Finding among crystals that contain hafnium a crystal with a target elastic constant C33

The target was an elastic constant C33 of 288.29 GPa, with a tolerance of 5.00 GPa, and the candidates were 9 crystals that contain hafnium. Each run used PET-OMAD-S+D3(BJ) in UPET and covered a single candidate. From earlier calculations, the volume per atom was available for all candidates, as shown here.

```
candidate  structure  volume per atom (Å³)
HfO2        P4_2/nmc                  10.7
Hf2SiN4        I-42d                  11.9
Hf3Ge3N8         P-6                  14.3
HfSiC2           R3m                  12.8
HfSiC2        P6_3mc                  12.8
BaHfS3          P4mm                  23.5
Hf3Si3N8         P-6                  13.1
Hf2Si3C5        P3m1                  12.2
Hf3Ge3N8        R-3m                  11.4
```

For crystals that contain hafnium, earlier results indicated that a larger volume per atom mostly went with a lower elastic constant C33. We used this to choose among the candidates.

A first run was made for Hf2Si3C5, giving 388.77 GPa. The last value exceeded the target, so Hf3Ge3N8 (P-6), with its larger volume per atom of 14.3 Å³, was calculated next, giving 287.22 GPa. The value was close enough to 288.29 GPa, and the search stopped with this crystal.